Which of the films that contain nickel has the wanted density of states near the Fermi level?

Using PBEsol in the unnamed code, we calculate the density of states near the Fermi level of 14 films that contain nickel one at a time until one reaches 0.642 states/eV per atom, within 0.040 states/eV per atom.

The next table collects the mean nearest-neighbour distance for each candidate, as found in earlier calculations.

```
candidate          crystal structure                   film  mean nearest-neighbour distance (Å)
CoNiSi4(11-20)                  R-3m                  9.4 Å                                2.289
Co3Ni2Ru(11-20)                 P3m1                  7.6 Å                                2.381
ZrNi2Si2(100)                 I4/mmm                  5.6 Å                                2.326
NiPdSn4(101)                  P4/mmm                 14.6 Å                                2.686
Ni2SbAs(11-20)                 P-6m2                  3.8 Å                                2.340
NiSbS(001)                     P2_13                  8.8 Å                                2.332
Ni3Se4(001)                     C2/m                 10.5 Å                                2.303
MnCo2Ni2Pt2W(110)                  –  8 Å, W at the surface                                2.446
NiS(11-20)                       R3m                 18.8 Å                                2.196
Ti2NiPtSi2(100)               Pmn2_1                  5.6 Å                                2.384
Co2Ni2Pt(11-20)                  R3m                  7.7 Å                                2.378
Fe5Co2Ni3(110)                  P2/m                  6.4 Å                                2.378
Ni3Ag2Sn2(010)                    Cm                  6.0 Å                                2.494
NiPd(10-10)                     R-3m                  5.4 Å                                2.476
```

The choice follows a trend seen in earlier results for films that contain nickel. Those with a larger mean nearest-neighbour distance mostly have a higher density of states near the Fermi level.

Our first choice, Ti2NiPtSi2(100), yields 0.997 states/eV per atom.

We need a lower value, so we choose CoNiSi4(11-20), with a smaller mean nearest-neighbour distance of 2.289 Å. Its result is 0.392 states/eV per atom.

We fit a straight line to the last two results and read off a mean nearest-neighbour distance of about 2.328 Å. Next is ZrNi2Si2(100), whose mean nearest-neighbour distance of 2.326 Å is closest. It gives 0.815 states/eV per atom.

Linear estimate: a mean nearest-neighbour distance of about 2.311 Å. Among the remaining crystals, Ni3Se4(001) (2.303 Å) comes nearest, and its result is 0.670 states/eV per atom.

With this crystal the search is complete after four runs, since it is the one we are looking for.